Screening elemental crystals by Drude plasma energy

Among 17 elemental crystals, the aim is to find one with a Drude plasma energy of 7.6 eV, within 0.3 eV, by calculating the Drude plasma energy with r2SCAN in the unnamed plane-wave code for one candidate after another.

The volume per atom of each candidate is known from earlier calculations and is listed below.

| candidate | volume per atom (Å³) |
|---|---|
| Cu (fcc) | 11.4 |
| Rh (fcc) | 13.7 |
| La (P6_3/mmc) | 37.3 |
| Re (fcc) | 14.8 |
| In (Cmce) | 28.9 |
| Rh (hcp) | 13.8 |
| Sn (Fmmm) | 27.3 |
| Mo (bcc) | 15.6 |
| Pt (fcc) | 15.3 |
| Sc (R-3m) | 25.0 |
| Na (hcp) | 37.7 |
| Sn (I4_1/amd) | 27.6 |
| Na (fcc) | 37.7 |
| W (bcc) | 15.9 |
| Lu (R-3m) | 28.9 |
| Li (R-3m) | 21.0 |
| Zr (fcc) | 23.3 |

Since earlier results for elemental crystals show a larger volume per atom mostly going with a lower Drude plasma energy, the candidates are chosen accordingly. Calculated first, Lu gives 3.6 eV. That is too low, so a crystal with a smaller volume per atom comes next: Rh (hcp), whose volume per atom is 13.8 Å³. It gives 8.4 eV. A straight line through the last two results puts the target at a volume per atom of about 16.3 Å³. Of those left, W comes nearest (15.9 Å³), and it gives 7.5 eV. The crystal thus meets the target within the tolerance, and the search ended.